# A crystal with a chosen volume per atom among crystals that contain copper

Among 12 crystals that contain copper, the task is to find one with a volume per atom of 19.327 Å³, within 0.700 Å³. Candidates were run with SevenNet-0 in SevenNet, one by one.

The table below gives the mean atomic mass of each candidate, which is known beforehand.

```
candidate,structure,mean atomic mass (u)
Ba2CuS3,P-6,72.40
CoCu8,I4/mmm,63.03
Zr3Cu4Pb2,P-62m,104.70
Y2CuPSe2,I-4m2,71.71
SrYCuAgO5,P4mm,47.55
CuSnO2,I4mm,53.56
TiAlCoCu,P4mm,49.33
SrCuPt,Imma,115.42
Al5Ni3Cu2,C2/m,43.81
V2Cu3Sb4,P6_3/mmc,86.62
Fe2Co3Cu3,P4mm,59.89
CuBiC2O6,R-3,39.25
```

Earlier results for crystals that contain copper show that those with a higher mean atomic mass mostly have a larger volume per atom. This guides the choice of the next candidate.

A first calculation for CuSnO2 yields a volume per atom of 15.600 Å³.

Too low, so we looked for a higher mean atomic mass. The choice is CoCu8, whose mean atomic mass is 63.03 u, and the result is 11.732 Å³.

Here CoCu8 moved the result away from the target, against expectation from the rule of thumb. The mean atomic mass alone does not settle it, and we go on. Since the value is too low, the next candidate should have a higher mean atomic mass. That is V2Cu3Sb4, at 86.62 u, and it yields 18.848 Å³.

That settles it. This crystal is the one looked for, after three runs in total.